# Searching crystals of three elements for a target density

In this example we had 14 crystals of three elements and wanted to find one with a density of 10.11 g/cm³, within 0.30 g/cm³. We calculated the density with PET-OMAD-S in UPET 0.3.1, one candidate at a time.

The mean atomic mass of each candidate was known beforehand and is listed below.

| candidate | structure | mean atomic mass (u) |
|---|---|---|
| Ba2Cl3F | Pn-3m | 67 |
| LaMg3Si2 | P6/mmm | 45 |
| In7CuAu4 | P-43m | 138 |
| LuMg2B6 | Cmmm | 32 |
| CdTiO3 | I4/mcm | 42 |
| ZrSiO | P4/nmm | 45 |
| Sr2Mg5Pt5 | Amm2 | 106 |
| InTlPt | half-Heusler | 171 |
| Zr2SiGe | Immm | 71 |
| Zr2SnC | P6_3/mmc | 78 |
| Ti4B3C | Pm | 29 |
| Hf2TiN3 | P2_1/m | 74 |
| YZr3B8 | P6/mmm | 37 |
| Ti3P2Se3 | P-62m | 55 |

We used a trend seen in earlier results for crystals of three elements: those with a higher mean atomic mass mostly had a higher density. This guided which candidate we picked.

Our first calculation was for InTlPt, which gave 12.64 g/cm³. This was too high, so next we chose a crystal with a lower mean atomic mass: In7CuAu4, whose mean atomic mass is 138 u. It gave 10.26 g/cm³. This was the crystal we had been looking for, so the search stopped here.